Screening crystals of space group P-3m1 for a target mean nearest-neighbour distance

Among 11 crystals of space group P-3m1, which one has a mean nearest-neighbour distance of 2.4376 Å to within 0.0200 Å? I find out by calculating candidates one by one with rev-vdW-DF2, in VASP. Known beforehand is the mean atomic mass of each candidate. It is listed here.

```json
[
  {"candidate": "ZrPtSe2S2", "mean atomic mass (u)": 85},
  {"candidate": "WMoTe4", "mean atomic mass (u)": 132},
  {"candidate": "WMoTe3Se", "mean atomic mass (u)": 124},
  {"candidate": "PtSn4S10", "mean atomic mass (u)": 66},
  {"candidate": "PtMoSe4", "mean atomic mass (u)": 101},
  {"candidate": "Sr2Bi2Se5", "mean atomic mass (u)": 110},
  {"candidate": "ZrTaSe4", "mean atomic mass (u)": 98},
  {"candidate": "ZnHgS2", "mean atomic mass (u)": 83},
  {"candidate": "HC", "mean atomic mass (u)": 7},
  {"candidate": "BiTe", "mean atomic mass (u)": 168},
  {"candidate": "ZrVSe2S2", "mean atomic mass (u)": 61}
]
```

Among crystals of space group P-3m1, a higher mean atomic mass has mostly gone with a larger mean nearest-neighbour distance in earlier results. I let this guide which candidate to try.

1. Beginning with WMoTe3Se, I get 2.6753 Å.
2. That is too high, so I turn to a crystal with a lower mean atomic mass: PtMoSe4, whose mean atomic mass is 101 u. It gives 2.5457 Å.
3. From the last two results, a straight line points to a mean atomic mass of about 82 u. I take ZnHgS2, whose mean atomic mass of 83 u is the closest remaining, and get 2.4404 Å.

This crystal meets the target of 2.4376 Å, so the search ends here.